Looking for the thickness of a film with (11-20) faces that gives Cs2O (R-3m) the wanted mean nearest-neighbour distance

We want the mean nearest-neighbour distance of Cs2O (R-3m) at 2.697 Å, within 0.003 Å, and need the thickness of a film with (11-20) faces that gets us there. Method: r2SCAN, program: the unnamed code. The available settings are limited to 4.1, 6.2, 8.2 and 10.3 Å, and the answer must be sought among these.

We started at 6.2 Å and got 2.642 Å.

Too low so far. To see which direction helps, a second run at 10.3 Å: 2.695 Å.

This falls within the tolerance of the target, and the search ends after two runs.